The task is to find, among 8 crystals of 5 elements, one with a minimum direct gap of 0.834 eV, within 0.040 eV. Candidates are calculated one by one with r2SCAN in the unnamed code.

Below are the candidates with their mean nearest-neighbour distance, taken from earlier calculations.

```
candidate	structure	mean nearest-neighbour distance (Å)
Lu2Sc2Ga2InN7	Imm2	2.200
BaSrCa2Sb2O	I4mm	2.807
Na12CuAgAu2O8	Amm2	2.119
ScAlGa4In2S12	P1	2.366
YSc8AlGa2N12	C2/m	2.180
BaSr2MgSn2O8	P-3m1	2.069
Sr2CaGa3Sn3H3	R3	2.161
AlGaCu2Te2Se2	C2	2.473
```

We rely on a trend seen in crystals of 5 elements. There, the minimum direct gap is mostly smaller when the mean nearest-neighbour distance is larger. The trend applies only to crystals of 5 elements.

1. The search begins with Sr2CaGa3Sn3H3. The result is 0.897 eV.
2. Too high. Next comes YSc8AlGa2N12, whose mean nearest-neighbour distance is larger at 2.180 Å. Its result is 0.880 eV.
3. The result is above the target, so we pick a crystal with a larger mean nearest-neighbour distance. This is Lu2Sc2Ga2InN7, with 2.200 Å. It yields 1.494 eV.
4. Lu2Sc2Ga2InN7 does not follow the rule of thumb. Its result lies further from the target. The mean nearest-neighbour distance is clearly not the only factor, and the search goes on. Since the result is too high, the next choice is AlGaCu2Te2Se2, with a larger mean nearest-neighbour distance of 2.473 Å. The calculation gives 0.855 eV.

Its result meets the target of 0.834 eV. This crystal is the answer.